Finding the biaxial strain in the (001) plane that gives CoNiSiSn (P4mm) a set mean nearest-neighbour distance

The task was to find the biaxial strain in the (001) plane that brought the mean nearest-neighbour distance of CoNiSiSn (P4mm) to 2.3313 Å, within 0.0006 Å. Calculations were done with LDA in VASP 6.6.1. The available runs covered -1.5, -1, -0.5 and 0 % and no other settings.

The search began at -1.5 %, with a result of 2.3294 Å. The result so far was too low. It is known that stretching a crystal usually moves its atoms apart, so -0.5 % was chosen next and gave 2.3356 Å. A linear estimate from the last two runs put the target near -1.19 %, so we ran at -1 %, the closest setting available. It gave 2.3323 Å. No setting met the tolerance. The target of 2.3313 Å lay between the results for -1.5 % and -1 %, which are neighbouring settings, but neither was close enough. The closest was -1 %, at 2.3323 Å, and a straight line between the two results reached the target at about -1.17 %.

For reference, the table gives every run in the order it was made.

```
strain (%)	mean nearest-neighbour distance (Å)
-1.5	2.3294
-0.5	2.3356
-1	2.3323
```